Selection of a crystal with a given surface energy from films with (100) faces that contain niobium

Among 10 films with (100) faces that contain niobium, a crystal with a surface energy of 2.4 J/m² (tolerance 0.1 J/m²) is sought. Candidates are calculated one after the other with MACE-MPA-0 using MACE. Values of the mean nearest-neighbour distance are available for all candidates from earlier calculations. They are set out in the following table.

| candidate | crystal structure | film | mean nearest-neighbour distance (Å) |
|---|---|---|---|
| TaNbP2(100) | Imm2 | 10.0 Å | 2.50 |
| NbSiAs(100) | P4/nmm | 7.0 Å | 2.58 |
| TaNb(100) | Cmmm | 9.8 Å | 2.78 |
| NbAsP(100) | C2/m | 4.0 Å | 2.57 |
| NbAlO4(100) | C2/m | 11.6 Å | 1.88 |
| TiTa2Nb2N5(100) | C2/m | 10.4 Å | 2.10 |
| NbFeO4(100) | Cmmm | 6.5 Å | 1.90 |
| Ti5NbN6(100) | C2/m | 19.1 Å | 2.08 |
| NbAs(100) | I4_1md | 3.4 Å | 2.56 |
| TiNbSi2(100) | Immm | 5.4 Å | 2.63 |

For films with (100) faces that contain niobium, a higher surface energy has mostly been found together with a larger mean nearest-neighbour distance in earlier results, and candidates are chosen on this basis.

1. The first candidate is NbAsP(100), and its surface energy comes out as 1.4 J/m².
2. The value falls short of the target. Next, TaNb(100) is chosen for its larger mean nearest-neighbour distance (2.78 Å), and 2.4 J/m² is obtained.

The target, 2.4 J/m², is met by this crystal, which is therefore the one sought.